I look for the share of Zr replaced by Sn that gives ZrO2 (P4_2/nmc) a density of 6.97 g/cm³, within 0.03 g/cm³. Method: rigid-ion Morse, run in LAMMPS. Runs are possible at 25, 50, 75 and 100 % only.

At 50 % the result is 6.72 g/cm³. The result is too low. With only one point I do not know which way to move, so I run 100 %: 7.09 g/cm³.

The last two points, joined by a straight line, put the target near 84 %. Closest available: 75 %. It gives 6.96 g/cm³. That meets the target of 6.97 g/cm³, and I end the search.